The strain along [1-100] under uniaxial stress at which Ti2VSe4S2 (P3m1) reaches a given maximum atomic spin moment

At what strain along [1-100] under uniaxial stress does the maximum atomic spin moment of Ti2VSe4S2 (P3m1) come to 0.87 μB, within 0.01 μB? This is answered by calculations with LDA, carried out in SIESTA. All crystal structures in this set come from an earlier relaxation with PBE+D3(BJ). The settings covered by the runs are -0.75, 0, +0.75 and +1.5 %. No other settings can be checked with this data.

The first run, at 0 %, gives 0.82 μB. The result lies below the target. To learn which way to go, a second run is made at −0.75 %, giving 0.77 μB. Following a straight line through the two most recent runs, the target would be met at roughly +0.75 %. At +0.75 %, the nearest setting, the result is 0.87 μB. That lies close enough to the target of 0.87 μB, so no further runs are needed.